We look for the biaxial strain in the (001) plane at which ZnNi (P4/mmm) has a density of states near the Fermi level of 0.39 states/eV per atom, within 0.01 states/eV per atom. The runs use LDA in FLEUR. The relaxed structures come from PBEsol. We can only run the calculations at 0, +1, +2 and +3 %.

Starting at +2 % yields 0.33 states/eV per atom. The result is below the target. A single run cannot tell the direction, so the next one is at 0 %. It gives 0.29 states/eV per atom.

That moved away from the target. The next run is on the other side, at +3 %. It gives 0.39 states/eV per atom. The value is close enough. The search ends after three runs.